## Crystals that contain tantalum: screening for a given effective hole mass

The question is which of 13 crystals that contain tantalum has an effective hole mass of 1.52 mₑ, within 0.09 mₑ. I calculated candidates one at a time using PBE in SIESTA 5.4.2. From earlier calculations I have the minimum direct gap for every candidate:

```
candidate           minimum direct gap (eV)
LaTaPb2O6 (C2/m)                      1.946
Sr2ScTaO6 (Pmm2)                      1.603
TaVAl2O8 (Cm)                         2.208
TaNbAg2O6 (R-3)                       1.604
KLiTa2O6 (R32)                        2.393
TaAlPb2O6 (P4/mmm)                    1.534
TaCu3Te4 (P-43m)                      1.603
Mg2ScTaO6 (Pmm2)                      2.789
Ta2NbVO10 (Amm2)                      2.017
ScTaO4 (Cmmm)                         2.503
MgTa2SnO8 (Amm2)                      2.292
Y2TaNbO8 (C2)                         3.854
ScTaPb2S6 (C2/m)                      0.690
```

Earlier results for crystals that contain tantalum show that those with a larger minimum direct gap mostly have a larger effective hole mass. I used this to guide the choice.

I began with TaVAl2O8 and got 3.26 mₑ.

Since the result is above the target, I picked ScTaPb2S6, with a smaller minimum direct gap of 0.690 eV. Its result is 0.46 mₑ.

From a linear estimate over the last two runs, the minimum direct gap should be about 1.265 eV. The closest remaining candidate is TaAlPb2O6 at 1.534 eV, which gives 0.51 mₑ.

That is too low, so next is a crystal with a larger minimum direct gap: Ta2NbVO10, with 2.017 eV. It gives 2.69 mₑ.

The linear estimate from the last two points gives a minimum direct gap of about 1.758 eV. Of the remaining crystals, TaNbAg2O6 comes closest at 1.604 eV, with 1.78 mₑ.

Above the target, so I went to a smaller minimum direct gap. Sr2ScTaO6 (1.603 eV) gives 1.47 mₑ.

That matches the target of 1.52 mₑ within the tolerance, so this crystal is the one, found after six runs.